Adjustment of biaxial strain in the (110) plane toward a set electronic permittivity for Cd2SiSnP4 (I-4)

The aim was to find the biaxial strain in the (110) plane at which the electronic permittivity of Cd2SiSnP4 (I-4) reached 10.033, within 0.005. Calculations with r2SCAN in the unnamed plane-wave code were used. Runs were possible only at -2.4, -1.2, 0 and +1.2 %.

A first calculation at +1.2 % returned 10.233. Since the opening run sat at the edge of the available settings and came out too high, only one direction was left to search. 0 % followed and returned 10.104.

A straight line through the last two runs reached the target at about −0.7 %. The nearest available setting, −1.2 %, gave 10.034. The tolerance was met at this point, and the search for 10.033 was complete.